To find which of 10 tellurium vacancies in crystals that contain sulfur reaches a defect formation energy of 1.3 eV within 0.1 eV, candidates are calculated in turn with PBE+D3(BJ) in GPAW 26.7.0.

The table below gives the maximum shift of a host atom of each candidate, taken from earlier calculations.

\begin{tabular}{lrrr}
\hline
candidate & crystal structure & defect & max. shift of a host atom (Å) \\
\hline
Ga8Te3Se3S2 & P3m1 & Te vacancy (site 1 of 3), cell of 47 atoms & 0.6 \\
WTeS & P-3m1 & Te vacancy, −2.25\% biaxial strain in the (0001) plane, cell of 23 atoms & 0.1 \\
WMo3Te2Se3S3 & Pm & Te vacancy (next to 1 Mo and 2 W), cell of 23 atoms & 0.1 \\
TaMoTeS3 & P3m1 & Te vacancy, cell of 23 atoms & 0.1 \\
Zr2TeSeS2 & P3m1 & Te vacancy, cell of 23 atoms & 0.4 \\
HfTeS2 & P2\_1/m & Te vacancy, cell of 31 atoms & 0.8 \\
Mo4Te3SeS4 & P3m1 & Te vacancy (site 2 of 3), cell of 35 atoms & 0.1 \\
W4Te3S5 & Pm & Te vacancy (site 1 of 3), cell of 23 atoms & 0.2 \\
Bi4Te3S3 & Cm & Te vacancy (next to 6 Bi), cell of 29 atoms & 0.4 \\
Mo2TeSeS2 & P3m1 & Te vacancy, cell of 23 atoms & 0.1 \\
\hline
\end{tabular}

Previous work on tellurium vacancies in crystals that contain sulfur indicates that a larger maximum shift of a host atom usually accompanies a lower defect formation energy. This relation helps decide which candidate to try next. The first candidate is the Te vacancy in Mo4Te3SeS4, and its defect formation energy comes out as 1.9 eV. Since the last result is too high, the Te vacancy in Zr2TeSeS2 is chosen next for its larger maximum shift of a host atom of 0.4 Å. The calculation gives 1.6 eV. Joining the last two results with a straight line points to a maximum shift of a host atom of about 0.7 Å. Among those still untried, the Te vacancy in Ga8Te3Se3S2 (0.6 Å) is nearest, and its result is 1.5 eV. A straight line through the last two results puts the target at a maximum shift of a host atom of about 1.0 Å. Of the crystals left, the Te vacancy in HfTeS2 comes nearest (0.8 Å), and it gives 0.1 eV. What the results and the search rule suggest is a crystal with a maximum shift of a host atom from 0.6 Å to 0.8 Å. No candidate that has not yet been tried lies in that interval. The search is therefore closed after four runs without a match, and the closest value reached was that of the Te vacancy in Ga8Te3Se3S2, at 1.5 eV.